This entry documents a search among 12 crystals that contain cadmium for an effective electron mass of 0.26 mₑ (tolerance 0.02 mₑ), evaluating candidates individually with SCAN in VASP.

For reference, the minimum direct gaps of the candidates, taken from earlier calculations, are as follows.

| candidate | structure | minimum direct gap (eV) |
|---|---|---|
| CsCdBr3 | cubic perovskite | 1.70 |
| Sc2CdS4 | spinel | 1.34 |
| CsLuCdS3 | Cmcm | 3.23 |
| CdS | wurtzite | 1.56 |
| ZnGa4CdO8 | F-43m | 2.60 |
| Mg2BeCd2HgSe6 | Pm | 1.46 |
| Sc2CdS4 | I-4 | 3.08 |
| Cd4Te3Se | P3m1 | 0.67 |
| Y2CdS4 | spinel | 1.55 |
| KCdHCO3 | P-6m2 | 1.89 |
| In2CdS4 | spinel | 1.83 |
| CdPbS2 | R3m | 1.57 |

Among crystals that contain cadmium, a larger minimum direct gap has mostly gone with a larger effective electron mass in earlier results, and the search uses this as a guide. Mg2BeCd2HgSe6 is taken first. Its effective electron mass comes out as 0.15 mₑ. Since the result is below target, CsCdBr3 is chosen for its larger minimum direct gap of 1.70 eV. It gives 0.18 mₑ. A straight line through the last two results puts the target at a minimum direct gap of about 2.34 eV. Of the remaining candidates, ZnGa4CdO8 comes nearest (2.60 eV) and gives 0.24 mₑ. With this result the target of 0.26 mₑ is met within the tolerance, and this crystal is therefore the answer.